The search covered 15 crystals that contain nitrogen, and the aim was a density of 4.9 g/cm³, within 0.2 g/cm³. The density was obtained for each candidate in turn with PET-OMAD-S in UPET.

Already known for all candidates was the mean atomic mass, as shown in the following table.

| candidate | mean atomic mass (u) |
|---|---|
| AlInSbN (R3m) | 69.39 |
| Hf3Ti4N7 (R-3m) | 58.93 |
| Hf2CN (Pmmn) | 95.75 |
| YScB2N4 (P4/mmm) | 26.44 |
| Al2Ga2PN3 (Pm) | 33.30 |
| ZrTi3N4 (Pm-3m) | 36.36 |
| AlB5Sb3N3 (Pm) | 40.69 |
| Ga3InN4 (Pm-3m) | 47.50 |
| Ga4PN3 (Cm) | 43.99 |
| Sc3InN4 (I4/mmm) | 38.21 |
| CdSiN2 (R3m) | 42.13 |
| YSc2AlN4 (Cm) | 32.73 |
| Nb5VN6 (P-6m2) | 49.96 |
| Sc3In2BN6 (P3m1) | 38.28 |
| YSc5N6 (P-3m1) | 33.14 |

For crystals that contain nitrogen, earlier work had found that the density tended to be higher when the mean atomic mass was higher. This served as a guide in choosing candidates.

The first crystal calculated was Nb5VN6. Its density came out at 8.2 g/cm³. The value lay above the target. The next candidate therefore had a lower mean atomic mass: YScB2N4, with 26.44 u, which gave 4.1 g/cm³. By a linear estimate through the last two results, the target lay at a mean atomic mass of about 31.03 u. Of those not yet calculated, YSc2AlN4, at 32.73 u, came closest. It gave 4.8 g/cm³. This crystal matched the target, and the search was complete after three runs.